Goal: find which of 12 films with (100) faces has an electron affinity of 4.54 eV, within 0.07 eV. The electron affinity is calculated for one candidate at a time with PBEsol in VASP. Known band gap of the candidates, taken from earlier calculations:

```
candidate        crystal structure    film  band gap (eV)
SiO2(100)                   Pna2_1  12.7 Å          2.385
Pb4Te3S(100)                  C2/m  14.5 Å          0.981
Al2InSb3(100)                I-4m2   8.9 Å          0.640
Al4GaP5(100)                   I-4  17.3 Å          0.856
Zn2HgTe2Se(100)               Imm2   6.4 Å          1.227
AlIn4As3P2(100)                 C2   9.4 Å          0.918
Li2ScInO4(100)               I-4m2   8.5 Å          2.609
MgHg2Te3(100)                I-4m2   4.6 Å          1.478
HgCdTe2(100)                Pmn2_1   6.9 Å          1.433
Zn5TeSeS3(100)                Imm2   7.9 Å          1.497
Sc2O3(100)                    C2/m  16.9 Å          3.744
Te5Se(100)                      C2  17.6 Å          0.411
```

Guide for the choice: in earlier results for films with (100) faces, band gap and electron affinity mostly move in opposite directions, a larger band gap with a smaller electron affinity.

The search begins with AlIn4As3P2(100), whose electron affinity is 3.54 eV.

To raise the result, the next crystal has a smaller band gap: Te5Se(100), at 0.411 eV. Its calculation gives 4.54 eV.

This is the crystal sought, and the search ends.